Question: which strain along [100] under uniaxial stress gives Si3GeSnC3 (Pmm2) a density of 4.678 g/cm³, to within 0.006 g/cm³? Runs with tblite at the GFN1-xTB level settle it. We can run at -3, -1.5, 0, +1.5 and +3 % and at no other setting.

At 0 %, the starting value is 4.701 g/cm³. With the value too high and given that stretching a crystal usually lowers its density, the search continues at +3 %: 4.643 g/cm³.

From a straight line through the last two runs, the estimate is +1.2 %. The run at +1.5 %, nearest to it, gives 4.674 g/cm³. This lies close enough to the target of 4.678 g/cm³, and the search is complete after three runs.